Lattice parameter a of MgBr2 (CdI2 type) as a function of share of Br replaced by I

At which share of Br replaced by I does the lattice parameter a of MgBr2 (CdI2 type) reach 4.124 Å, within 0.010 Å? PBE+D3(BJ) calculations in VASP are used to find out. No settings other than 0, 37.5, 62.5, 87.5 and 100 % can be run.

A first calculation at 62.5 % returns 4.010 Å. The value is too low, but a single point gives no direction. At 87.5 % the result is 4.085 Å. The last step did not go far enough. Continuing in the same direction to 100 % yields 4.121 Å. That matches the target of 4.124 Å within the tolerance, and the search stops here.